At which strain along [001] under uniaxial stress does the density of HfC (rock salt) equal 12.773 g/cm³, within 0.010 g/cm³? PBE calculations in GPAW are used to answer this. Runs are available at -3, -2, -1 and 0 % and at no intermediate or further settings.

The run at 0 % is the first and gives 12.529 g/cm³. It is known that stretching a crystal usually lowers its density. With the current value too low, this points to −2 % as the next setting. The run gave 12.694 g/cm³. A linear estimate based on the last two runs gives −3.0 %. This is rounded to the nearest available setting, −3 %, which gives 12.779 g/cm³. The result is within the tolerance, which ends the search. In total, three runs were needed.